There are 9 point defects in crystals that contain antimony to choose from. We want a change in volume per atom of 1.60 %, with a tolerance of 0.10 %. VASP computes one candidate at a time with SCAN. From earlier calculations we have the following distances to the site's neighbours.

```
candidate      crystal structure                                         defect  mean distance to neighbours (Å)
TiSb2                     I4/mcm                     Ge-doped, cell of 24 atoms                            2.865
Al2Ga4SbAs5                 P3m1                                         25% Be                            2.351
Al4Sb3P                       Cm                                       16.7% Te                            2.733
LiSb                      P4/mmm                     Au-doped, cell of 32 atoms                            3.075
AlIn2SbAs2                  P3m1                     Hg-doped, cell of 24 atoms                            2.706
InSb                       I-4m2  25% Hg, −1% biaxial strain in the (001) plane                            3.034
In3SbAs2                   I-4m2                     Te-doped, cell of 30 atoms                            2.904
GeSnSb2Te3Se2                 Cm                                         25% Pb                            3.101
Ag3Sb                       Pmmn                                       16.7% Pb                            3.331
```

For point defects in crystals that contain antimony, distances to the site's neighbours and changes in volume per atom mostly rise together in earlier results. So a larger distance to the site's neighbours points to a larger change in volume per atom. The choice follows this rule. The search begins with Te-doped In3SbAs2. It gives 1.06 %. This is too low. So a crystal with a larger distance to the site's neighbours comes next. That is InSb with 25% Hg, with a distance to the site's neighbours of 3.034 Å. It gives -0.12 %. InSb with 25% Hg did not behave as expected. Its value moved away from the target. The distance to the site's neighbours alone does not decide the result. We continue. Since the value was below the target, we chose a crystal with a larger distance to the site's neighbours. The choice was GeSnSb2Te3Se2 with 25% Pb, at 3.101 Å, which gave 1.56 %. This matches the target of 1.60 %. The crystal sought is found after three runs.